Our target is a minimum direct gap of 4.30 eV for CdCl2 (R-3m), within 0.02 eV. We vary the number of layers and calculate each setting with r2SCAN+D3(BJ) in VASP. We restrict the search to 1, 2, 3 and 5 layers, since the setup allows runs at these settings only.

The first run, at 1 layer, gives 4.68 eV. At the outermost setting the first run gives a value that is too high. The remaining candidates all lie on one side, and the next run, with 2 layers, gives 4.46 eV.

Still short of the target, we push further to 5 layers, which gives 4.30 eV. The result matches 4.30 eV within the tolerance, and the search stops after three runs.